### Screening crystals that contain tellurium for a wanted value of effective electron mass

I want to find, among 12 crystals that contain tellurium, one with an effective electron mass of 0.17 mₑ within 0.02 mₑ. Each candidate is calculated separately with r2SCAN+D3(BJ) in GPAW 26.7.0.

From earlier calculations, the candidates have the following minimum direct gaps.

| candidate | minimum direct gap (eV) |
|---|---|
| PbTe (zinc blende) | 1.3 |
| BiSb3Te5Se (R3m) | 0.3 |
| SiSbTe3 (R-3) | 0.7 |
| Ga4TeSe3 (Cm) | 1.2 |
| GaTe (C2/m) | 1.3 |
| TeH2O3 (P1) | 4.2 |
| In8Te4Se3S (P3m1) | 0.4 |
| GaIn3Te4 (P3m1) | 0.6 |
| WMoTeS3 (Cm) | 1.4 |
| In4TeSe2S (P3m1) | 0.6 |
| BiSb3Te2Se4 (Pm) | 0.7 |
| CdTe (wurtzite) | 1.3 |

Earlier results for crystals that contain tellurium show that those with a larger minimum direct gap mostly have a larger effective electron mass. I use this to choose the next candidate. For TeH2O3, my first candidate, I obtain 0.83 mₑ. To bring the value down I need a smaller minimum direct gap, so I calculate PbTe (1.3 eV) and find 0.47 mₑ. The result is above the target. Next I try BiSb3Te5Se, whose minimum direct gap is smaller (0.3 eV), and obtain 0.13 mₑ. Linear estimate: a minimum direct gap of about 0.4 eV. Among the remaining crystals In8Te4Se3S is closest, with 0.4 eV, and I find 0.11 mₑ. Contrary to the rule of thumb, In8Te4Se3S brings me further from the target. I note that the minimum direct gap is not all that counts and carry on. Since that falls short, I pick SiSbTe3, with the larger minimum direct gap of 0.7 eV. Its result is 0.14 mₑ. A straight line through the last two results puts the target at a minimum direct gap of about 1.0 eV. Of the crystals left, Ga4TeSe3 comes nearest (1.2 eV), and it gives 0.18 mₑ. This crystal is the answer, and I need no further candidates.